For ZrHfCl8 (P2), the share of Cl replaced by Br giving a formation energy of -1.856 eV/atom within 0.020 eV/atom is sought through MACE-MPA-0+D3(BJ) calculations in MACE. We considered exclusively the values 0, 25, 50, 75 and 100 %.

We start at 75 % and obtain -1.805 eV/atom. The value exceeds the target. Since a single run gives no direction, we try 100 % next, obtaining -1.724 eV/atom. A straight line through the last two runs reaches the target near 59 %. The nearest available setting, 50 %, gives -1.887 eV/atom. For the target of -1.856 eV/atom, the two neighbouring settings 50 % and 75 % give results on either side, both outside the tolerance. Closest among them is 50 %, with -1.887 eV/atom. Drawing a straight line between the two results gives about 59 %.